The biaxial strain in the (001) plane at which the density of Si2GeN4 (Cc) reaches 4.406 g/cm³, within 0.009 g/cm³, was determined from MACE-MPA-0 calculations performed with MACE 0.3.16. The search is limited to the values -3, -2, -1 and 0 %, at which calculations can be performed.

The search was started at −2 %, where 4.345 g/cm³ was found. The value obtained so far was too low. Since stretching a crystal usually lowers its density, the search moved to −3 %, which gave 4.409 g/cm³. The deviation from the target of 4.406 g/cm³ is smaller than the tolerance, and the search was stopped at this point. Interpolation between the runs places a value of exactly 4.406 g/cm³ at about −2.95 %.